At which strain along [001] under uniaxial stress does the Fermi velocity of GaCo (CsCl type) come to 3.36 ×10⁵ m/s, within 0.02 ×10⁵ m/s? We answer this with HSE06 calculations in the unnamed plane-wave code. Structures come from an earlier relaxation with r2SCAN. Only the settings 0, +1.2, +2.4 and +3.6 % are available for runs.

Run 1 at 0 % gives 3.68 ×10⁵ m/s. Since the first run, at an extreme setting, came out too high, settings on only one side are left. Next: +1.2 %, giving 3.58 ×10⁵ m/s. A linear estimate from the last two runs puts the target near +3.8 %. We run at +3.6 %, the closest available setting, and get 3.23 ×10⁵ m/s. A straight line through the last two results meets the target at about +2.7 %, so we run at the nearest available setting, +2.4 %, and get 3.36 ×10⁵ m/s. This is within tolerance of the target, so the search ends.